Calculations with PBEsol in SIESTA are used to find a suitable thickness of a film with (010) faces for CaF2 (Pmc2_1). The target is an ionisation energy of 7.743 eV. The tolerance is 0.010 eV. Only the settings 4.2, 8.3, 12.5 and 16.7 Å are available for runs.

At 12.5 Å, the first run gives 7.710 eV. The target is higher than this result. A second point is needed to find the direction. At 16.7 Å, the value is 7.707 eV. The direction was wrong. A run at 8.3 Å, on the opposite side, follows. The result is 7.742 eV. The target of 7.743 eV is reached within the tolerance. The search stops after three runs.

The runs described above are listed below in chronological order.

```
thickness (Å)  ionisation energy (eV)
12.5                            7.710
16.7                            7.707
8.3                             7.742
```